Using HSE06@PBE in GPAW 26.7.0, we look for the strain along [0001] under uniaxial stress that brings the minimum direct gap of ZnCdSiGeO6 (R3) to 4.42 eV, with a tolerance of 0.01 eV. For the geometry, we relied on structures that had already been relaxed with r2SCAN. The available settings are limited to 0, +1, +2 and +3 %.

The first calculation is done at +2 %. It comes out at 4.28 eV.

That is too low, and a single run doesn't tell us which way to go, so a second run is made at 0 %. It gives 4.42 eV.

This lies within the tolerance around the target of 4.42 eV, and the search stops after two runs.